## Solution: tuning the lattice parameter a of WC3O8 (C2) through the pressure

I want the pressure at which WC3O8 (C2) has a lattice parameter a of 5.563 Å, to within 0.010 Å. To find it, I run MACE-MPA-0 calculations in MACE. The settings available to me are 0, 4, 8 and 16 GPa, and nothing in between.

A first run at 0 GPa yields 5.817 Å.

So far the value is too high. From physics, pressure usually shortens the lattice parameters. I therefore continue with 4 GPa, and the result is 5.735 Å.

The straight line through the last two runs crosses the target at about 12.4 GPa. I therefore calculate at 16 GPa, the nearest setting, which yields 5.561 Å.

This satisfies the tolerance, so no further run is needed.